The task is to find, among 12 crystals of four elements, a crystal with a minimum direct gap of 1.767 eV, within 0.080 eV. We calculate the minimum direct gap for one candidate after another, with SCAN+rVV10 in VASP 6.6.1. For reference, we list the volume per atom of each candidate. These values come from earlier calculations.

| candidate | volume per atom (Å³) |
|---|---|
| Zn2SiSnP4 (I-4) | 20.422 |
| CaSn2PbO6 (P4/mmm) | 13.195 |
| Ga4InSb4P (I-4) | 27.542 |
| ScTaSn2O6 (Fm-3m) | 13.226 |
| Mg2ZnCdTe4 (P3m1) | 32.317 |
| MgCd2SeS2 (Imm2) | 25.163 |
| LiIn3Sb2Te2 (P-4m2) | 33.455 |
| Ba2YSbO6 (Fm-3m) | 14.847 |
| Ga4SbAs2P (P-42m) | 23.287 |
| MgCd3Se2S2 (R3m) | 25.992 |
| AlGa2InAs4 (Amm2) | 23.922 |
| TaPb2BiO6 (Pmm2) | 16.515 |

For crystals of four elements, earlier results suggest a simple trend: the volume per atom and the minimum direct gap tend to move in opposite directions, so a larger volume per atom mostly means a smaller minimum direct gap. We let this trend guide the search.

1. We begin with MgCd3Se2S2, which gives 1.267 eV.
2. Since the value is too low, the next candidate should have a smaller volume per atom. We take Ga4SbAs2P, with 23.287 Å³, which gives 0.362 eV.
3. With Ga4SbAs2P, the value moved away from the target rather than towards it. The volume per atom alone does not settle the question, so the search continues. Since the value is too low, the next candidate should have a smaller volume per atom. We take Ba2YSbO6, with 14.847 Å³, which gives 4.710 eV.
4. The last two results give a linear estimate. The target should lie at a volume per atom of about 20.560 Å³. Among those left, Zn2SiSnP4 is closest at 20.422 Å³. It yields 1.711 eV.

This crystal is the one we were looking for, so the search ends here.